This part records a search among 14 crystals that contain indium for a mean nearest-neighbour distance of 2.1932 Å, within 0.0300 Å. Each candidate was calculated on its own with r2SCAN in VASP.

The mean atomic mass of each candidate was already known. I list it below.

```json
[
  {"candidate": "In2BSbAs2 (I-4m2)", "mean atomic mass (u)": 85},
  {"candidate": "ScGaIn2N4 (Pm)", "mean atomic mass (u)": 50},
  {"candidate": "Al2In3AsP2N2 (Pm)", "mean atomic mass (u)": 56},
  {"candidate": "Sc6AlInN8 (C2/m)", "mean atomic mass (u)": 33},
  {"candidate": "InAu2Sn (P-6m2)", "mean atomic mass (u)": 157},
  {"candidate": "KIn3P2Te2 (P-4m2)", "mean atomic mass (u)": 88},
  {"candidate": "YScAlInN4 (Cm)", "mean atomic mass (u)": 41},
  {"candidate": "AlGa2InAs4 (Cm)", "mean atomic mass (u)": 73},
  {"candidate": "Ga2InAs3 (I-4m2)", "mean atomic mass (u)": 80},
  {"candidate": "AlIn2As2N (Imm2)", "mean atomic mass (u)": 70},
  {"candidate": "In2CuAsSe2 (I-4m2)", "mean atomic mass (u)": 88},
  {"candidate": "InCu5Sn2 (Pmm2)", "mean atomic mass (u)": 84},
  {"candidate": "InCu2BO4 (I-4)", "mean atomic mass (u)": 40},
  {"candidate": "YSc2In3N6 (Cm)", "mean atomic mass (u)": 51}
]
```

I chose candidates using a trend from earlier results for crystals that contain indium. Within this group, a higher mean atomic mass is mostly accompanied by a larger mean nearest-neighbour distance.

1. I started with KIn3P2Te2, whose mean nearest-neighbour distance came out as 2.7350 Å.
2. The value lies above the target, so I went on to Sc6AlInN8, whose mean atomic mass is lower (33 u). It gave 2.1811 Å.

The value is close enough to 2.1932 Å, so this crystal is the one I wanted, found after two runs.